**Finding the pressure that gives AsI3 (R-3) the wanted volume per atom**

This section asks which pressure gives AsI3 (R-3) a volume per atom of 32.02 Å³, within 0.30 Å³. Each run is an r2SCAN+D3(BJ) calculation in VASP. The choice is restricted to the settings 0, 1, 2 and 4 GPa, since runs are possible at these values only.

A first calculation at 0 GPa yields 38.57 Å³. It is well established that pressure lowers the volume per atom. With the current value too high, the sensible next choice is 2 GPa, and it yields 33.81 Å³. The step helped, though not enough. Continuing to 4 GPa gives 31.82 Å³. This is close enough to the target of 32.02 Å³, within the tolerance, and the search ends after three runs.